The task is to find the biaxial strain in the (001) plane at which Cs2Nb2I3Br3 (Amm2) has a density of 5.548 g/cm³. A result within 0.005 g/cm³ counts. We use LDA in VASP 6.6.1. The answer must come from the settings we can actually run. Those are -1, -0.5, 0, +0.5 and +1 %, and only those.

Our starting point is 0 %. There the value is 5.495 g/cm³. We are too low at the moment. Recall that stretching a crystal usually lowers its density. This points us to -0.5 %, which gives 5.521 g/cm³.

Draw a straight line through the last two runs. It reaches the target at about -1.02 %. The nearest available setting is -1 %. It gives 5.549 g/cm³. This is within the tolerance, and the search ends. In total we made three runs.